Finding the share of Sb replaced by Bi that gives TaFeSb (half-Heusler) a wanted mean nearest-neighbour distance

Here we search for the share of Sb replaced by Bi that gives TaFeSb (half-Heusler) a mean nearest-neighbour distance of 2.548 Å, within 0.002 Å, using PBEsol in VASP. Keep in mind that runs can be done at 0, 25, 50, 75 and 100 % and nowhere in between.

Start with 75 %: the result is 2.579 Å. The value is too high. With only one run we cannot yet tell which direction lowers it, so a second run follows at 100 %: 2.601 Å. Draw a straight line through the last two results: it hits the target near 40 %. The nearest setting we can use is 50 %, and it gives 2.569 Å. A linear estimate from the last two runs points to about 17 %, so we run at 25 %, the closest setting, and get 2.553 Å. The result moved toward the target but did not reach it. Going further, to 0 %, gives 2.549 Å. That is close enough to the target of 2.548 Å, and we are done after five runs.

For reference, the table gives every run in the order in which it was done.

```
share replaced (%)	mean nearest-neighbour distance (Å)
75	2.579
100	2.601
50	2.569
25	2.553
0	2.549
```